## The formation energy of crystals that contain arsenic and the search for a target value

Using PBEsol in Quantum ESPRESSO 7.5, we calculate the formation energy of 12 crystals that contain arsenic one by one until a value of -0.198 eV/atom, within 0.040 eV/atom, is found.

As a guide, the following table lists the known mean atomic mass of each candidate.

| candidate | structure | mean atomic mass (u) |
|---|---|---|
| Ga3Sb3As4P2 | Cm | 78.01 |
| NaAsSe2 | Cm | 63.96 |
| Ga3In2As4P | R3m | 76.95 |
| Ta2Nb3As5 | R-3m | 101.52 |
| Mg3Sb2As4 | P-43m | 68.46 |
| AlGa4InAs6 | Cm | 72.52 |
| Al5Sb3As2 | I-4m2 | 65.00 |
| TiWAsP | Imm2 | 84.40 |
| Ca12AsP3N4 | Pm | 35.24 |
| TaCd2SbAs4 | Pmm2 | 103.40 |
| GaAlAs2 | P-4m2 | 61.64 |
| NbPb2AsO6 | Pmm2 | 67.82 |

Among crystals that contain arsenic, a higher mean atomic mass mostly goes with a higher formation energy, as earlier results show. This tells us which candidates to try first.

The first candidate is NaAsSe2. Its formation energy is -0.485 eV/atom. We are below the target, so a crystal with a higher mean atomic mass comes next. For AlGa4InAs6, with 72.52 u, the value is -0.292 eV/atom. A straight line through the last two results puts the target at a mean atomic mass of about 76.69 u. Of the candidates left, Ga3In2As4P comes nearest, at 76.95 u, and it gives -0.253 eV/atom. From a straight line through the two latest results, the target should be near a mean atomic mass of 83.20 u. The nearest candidate left is TiWAsP, at 84.40 u, with a result of -0.706 eV/atom. Here the rule of thumb fails, since TiWAsP lies further from the target than before. Other factors besides the mean atomic mass play a part, and the search continues. To raise the value, the next candidate is TaCd2SbAs4, with a higher mean atomic mass, namely 103.40 u. Its result is 0.132 eV/atom. A linear estimate based on the last two points places the target at a mean atomic mass of roughly 95.92 u. We therefore calculate Ta2Nb3As5, whose mean atomic mass of 101.52 u is closest, and obtain -0.175 eV/atom. Since the result falls within the tolerance, the search ends with this crystal.